**Finding the biaxial strain in the (001) plane that gives Au2BrCl (I4_1md) a set minimum direct gap**

Quantum ESPRESSO 7.5 calculations with PBE guide the search. The target is a minimum direct gap of 2.05 eV for Au2BrCl (I4_1md), within 0.01 eV. We vary the biaxial strain in the (001) plane. Our data set gives results at -3.6, -2.4, -1.2 and 0 % only.

At 0 % the calculation gives 1.98 eV. With the first run placed at the extreme end of the range and its result too low, the search could only move in one direction. -2.4 % was therefore tried next, giving 2.05 eV. That is close enough to 2.05 eV, and we stop here after two runs.